### Adjusting biaxial strain in the (0001) plane to reach a chosen density in GaN (wurtzite)

For GaN (wurtzite), the density depends on the biaxial strain in the (0001) plane. Runs with PBEsol in VASP find the biaxial strain in the (0001) plane that gives 6.168 g/cm³, within 0.020 g/cm³. The available settings are -2, -1, 0, +1 and +2 %. No other setting can be run.

The search starts at +1 %. The result is 6.028 g/cm³.

The value is too low. We know that stretching a crystal usually lowers its density. So we move to 0 %. The result is 6.120 g/cm³.

Right direction, too short a step. Next run further on, at -1 %: 6.215 g/cm³.

The target 6.168 g/cm³ falls between two neighbouring settings, -1 % and 0 %. Neither result is within the tolerance. The search stops here. The nearest result comes from -1 % and is 6.215 g/cm³. Interpolating linearly, the target would be reached at about -0.5 %.

The table lists all runs in the order in which they were made.

```
strain (%),density (g/cm³)
1,6.028
0,6.120
-1,6.215
```